The task is to find, among 13 phosphorus-doped crystals, one with a maximum gap near the Fermi level of 0.41 eV, to within 0.09 eV. Each candidate needs its own GFN1-xTB calculation in tblite 0.8.0. For each candidate we already know the change in volume per atom from previous calculations, as the table shows.

| candidate | crystal structure | defect | change in volume (%) |
|---|---|---|---|
| W3MoSe4S4 | P-6m2 | P-doped, cell of 36 atoms | −0.92 |
| Si3Ge | P3m1 | P-doped, −1.5% biaxial strain in the (0001) plane, cell of 36 atoms | −0.33 |
| WMoSe3S | Cm | P-doped, cell of 24 atoms | −1.04 |
| SiGe5C6 | P31m | P-doped, cell of 36 atoms | 4.53 |
| SiC3 | R3m | P-doped, −0.75% biaxial strain in the (0001) plane, cell of 28 atoms | 2.51 |
| SiGe | Imm2 | P-doped, +1.2% biaxial strain in the (110) plane, cell of 32 atoms | −0.83 |
| WMoS4 | P-6m2 | P-doped, cell of 24 atoms | −1.64 |
| GeC | wurtzite | P-doped, cell of 48 atoms | 0.22 |
| Si5SnC6 | R3 | P-doped, cell of 48 atoms | 2.27 |
| WMoSe2S2 | P3m1 | P-doped, −1.5% biaxial strain in the (0001) plane, cell of 24 atoms | −0.88 |
| W4SeS7 | P3m1 | P-doped, cell of 48 atoms | −0.80 |
| Ge | P4_32_12 | P-doped, cell of 24 atoms | −0.24 |
| MoSeS | P6_3mc | P-doped, +1.5% biaxial strain in the (0001) plane, cell of 24 atoms | −1.19 |

Past results for phosphorus-doped crystals guide the search. In these crystals a larger change in volume per atom mostly means a larger maximum gap near the Fermi level.

P-doped SiGe5C6 comes first, with a maximum gap near the Fermi level of 1.67 eV. That is too high, so the next candidate has a smaller change in volume per atom: P-doped Si5SnC6, with 2.27 %. It gives 2.67 eV. Contrary to the rule, P-doped Si5SnC6 moves away from the target. So the change in volume per atom is only part of the picture, and the search goes on. Since the value exceeds the target, P-doped WMoS4 comes next, with a smaller change in volume per atom of −1.64 %. It gives 0.33 eV. The value is close enough to 0.41 eV, so this crystal is the answer.